Searching crystals of space group Pm-3m that contain silicon for a target density

Among 15 crystals of space group Pm-3m that contain silicon, which one has a density of 3.48 g/cm³, to within 0.10 g/cm³? Each candidate is calculated in turn with PBE, using VASP. For every candidate, the mean atomic mass is already known and is given in the following table.

| candidate | mean atomic mass (u) |
|---|---|
| SiS4 | 31 |
| Mo3Si4 | 57 |
| Si3B4 | 18 |
| BaY3Si | 86 |
| Si2B3 | 18 |
| Si6C | 26 |
| Ti3Si2 | 40 |
| Si6As | 35 |
| Ga6Si | 64 |
| Si6I | 42 |
| CoNi3Si8 | 38 |
| RuSi4 | 43 |
| Ca3IrSi | 68 |
| HfSi3Br4 | 73 |
| K3ScSi | 38 |

To guide the choice, we rely on earlier results for crystals of space group Pm-3m that contain silicon: where the mean atomic mass is higher, the density is mostly higher as well. The search begins with Si6As, for which the result is 1.88 g/cm³. Too low. A higher mean atomic mass should help, so Ga6Si is next, with a mean atomic mass of 64 u. It gives 3.41 g/cm³. That matches the target of 3.48 g/cm³ within the tolerance, and the search is complete after two runs.